### Finding the pressure that gives Cd5SeS4 (R3m) a chosen volume per atom

Which pressure gives Cd5SeS4 (R3m) a volume per atom of 27.03 Å³? A deviation of up to 0.10 Å³ is accepted. The volume per atom is calculated with MACE-MPA-0 in MACE. Only 0, 2, 4 and 6 GPa are open to calculation.

At 4 GPa, the result is 25.22 Å³. So far the result is too low. We know that pressure lowers the volume per atom. That points to 2 GPa, which gives 26.05 Å³. A straight line through the last two results points to -0.4 GPa. The nearest setting we can use is 0 GPa. It gives 27.05 Å³. That is within the tolerance, so no further run is needed. Total: three runs.

Below is every run so far, listed in order of execution.

| pressure (GPa) | volume per atom (Å³) |
|---|---|
| 4 | 25.22 |
| 2 | 26.05 |
| 0 | 27.05 |